### Finding the biaxial strain in the (0001) plane that gives MgZnO2 (P3m1) a chosen density

For MgZnO2 (P3m1), the density should reach 4.173 g/cm³, give or take 0.008 g/cm³. The setting varied is the biaxial strain in the (0001) plane, and each run uses PET-OMat-S in UPET. Runs are available only at the following settings: -1.5, 0, +1.5 and +3 %.

The first calculation is done at 0 % and comes out at 4.104 g/cm³.

Going to -1.5 % is the natural next step, because the value is too low and stretching a crystal usually lowers its density. The run at -1.5 % gives 4.171 g/cm³.

The result lies within the tolerance, and the search is finished.